**Setting the formation energy of Zn4Be2Se3S3 (Cm) by varying the share of S replaced by Te**

We look for the share of S replaced by Te that brings the formation energy of Zn4Be2Se3S3 (Cm) to −0.65 eV/atom, allowing a tolerance of 0.01 eV/atom. The calculations use PBEsol in VASP. Calculations are available only at 0, 33.3, 66.7 and 100 %, so the answer has to be one of these settings.

The first run, at 0 %, gives −0.78 eV/atom. Too low at the outermost setting: the remaining candidates all lie on one side. Moving to 66.7 %, we obtain −0.55 eV/atom. Fitting a straight line to the last two runs puts the target at about 38 %. We take 33.3 %, as close as we can get, and find −0.65 eV/atom. This is within the tolerance, so the search ends here.